### Search over biaxial strain in the (0001) plane for a target strain normal to the plane of BeSe (wurtzite)

We search for the biaxial strain in the (0001) plane that brings the strain normal to the plane of BeSe (wurtzite) to -0.7 % ± 0.2 %, using MACE-MPA-0 in MACE. Runs are restricted to -3, -1.5, +1.5 and +3 %, with no intermediate settings possible.

We start at -1.5 % and obtain 0.8 %. The value so far is too high. Since a crystal that is stretched in a plane usually gets thinner across it, the next run uses +3 %, which gives -1.5 %. A straight line through the last two results puts the target near +1.4 %. We run the nearest available setting, +1.5 %, and get -0.8 %. With the result this close to -0.7 %, within the tolerance, no further runs are needed. The search took three runs.

Table of all runs in chronological order:

| strain (%) | normal strain (%) |
|---|---|
| -1.5 | 0.8 |
| 3 | -1.5 |
| 1.5 | -0.8 |